Biaxial strain in the (100) plane and the in-plane stress of HfO2 (P4_2/nmc)

Goal: find the biaxial strain in the (100) plane at which the in-plane stress of HfO2 (P4_2/nmc) reaches −3.671 GPa, within 0.800 GPa. Calculations with PET-MAD-S 1.6+D3(BJ) in UPET are used to answer this. Only -2.4, -1.2, +1.2 and +2.4 % are available as settings for the runs.

At +1.2 %, the first calculation returns 3.699 GPa. Result too high at this point. It is known that more stretching needs more tensile stress. Following that, −2.4 % was tried and gave −8.553 GPa. From the last two runs, a linear estimate gives roughly −1.0 %. The closest setting that can be run is −1.2 %, and it yields −3.968 GPa. This meets the tolerance. Search finished.

The table below collects every run so far, in order of execution.

```
strain (%)  in-plane stress (GPa)
1.2                         3.699
−2.4                       −8.553
−1.2                       −3.968
```